The goal is a maximum zone-centre phonon frequency without LO shift of 1180 cm⁻¹, within 2 cm⁻¹, for Ba3BPO3 (P6_3/mmc), and the setting we vary is the biaxial strain in the (0001) plane. All runs use r2SCAN in the unnamed code. Because runs can only be done at -1, 0, +1 and +2 %, the question has to be settled at one of these settings.

The first run, at 0 %, gives 1202 cm⁻¹. Since the value is too high and one point alone gives no direction, we try +1 % next, which yields 1188 cm⁻¹.

The linear estimate from the last two runs is about +1.6 %. The closest setting we can use is +2 %, which yields 1176 cm⁻¹. We have to stop here without a match. The settings +1 % and +2 % sit next to each other, and their results bracket the target of 1180 cm⁻¹, but both miss it by more than the tolerance allows. The better one is +2 %, at 1176 cm⁻¹, and a straight line between them crosses the target near +1.7 %.

Taken together, the calculations above make up the following sequence of runs.

```
strain (%)  max. phonon at Γ, no LO shift (cm⁻¹)
0                                           1202
1                                           1188
2                                           1176
```